This search seeks the biaxial strain in the (0001) plane for which the volume per atom of Ru6WMo (P-6m2) equals 14.392 Å³ within 0.030 Å³. All runs are PBEsol calculations in the unnamed code. Only the settings 0, +1, +2 and +3 % are available for calculation.

A first calculation at 0 % gives 13.829 Å³. The search has so far given a value that is too low. We used the fact that stretching a crystal usually gives it more volume to choose the next setting. That setting is +1 %. The result is 14.018 Å³. A linear estimate from the last two runs places the target near +3.0 %. The run at +3 %, the nearest available setting, gives 14.378 Å³. The target is met within the tolerance. The search ends with this run.